We search 16 crystals that contain sulfur for a minimum direct gap of 3.96 eV within 0.10 eV, running optB86b-vdW in VASP 6.6.1 on one candidate after another. These calculations use structures previously relaxed with r2SCAN. The table below lists the known mean atomic mass of each candidate.

```
candidate,mean atomic mass (u)
Mg2SnS3 (P-3m1),43.92
TiZnCu2Se2S2 (Fmm2),57.80
In2TeS2 (I4_1md),84.27
Pb2SeS (P4/nmm),131.36
Zn4CdSe2S3 (R3m),62.81
K4HfCS6 (Imm2),44.94
Ga2TeS2 (I4_1md),66.23
Sn2SeS (P4/nmm),87.11
Cd3SeS2 (Imm2),80.05
NaInS2 (I-42d),50.48
LiNbS3 (R3c),39.21
Na4SeSO8 (F222),23.64
ZnAlGaS4 (I-4),41.48
Pb3Se2S (P-3m1),135.27
Ge2SeS (P4/nmm),64.07
Sn3TeSeS (P3m1),99.13
```

Earlier results for crystals that contain sulfur show that a higher mean atomic mass mostly goes with a smaller minimum direct gap. This guides the choice of the next candidate.

1. Starting with NaInS2, we obtain 1.97 eV.
2. The value undershoots, so we select LiNbS3, whose mean atomic mass of 39.21 u is lower. This gives 1.08 eV.
3. Against expectation, LiNbS3 shifts the result away from the target. We conclude that mean atomic mass alone does not control it and continue. To raise the value, we pick a crystal with a lower mean atomic mass, Na4SeSO8 at 23.64 u. It gives 4.00 eV.

That result matches the target within the tolerance, and this crystal is the one the search looks for.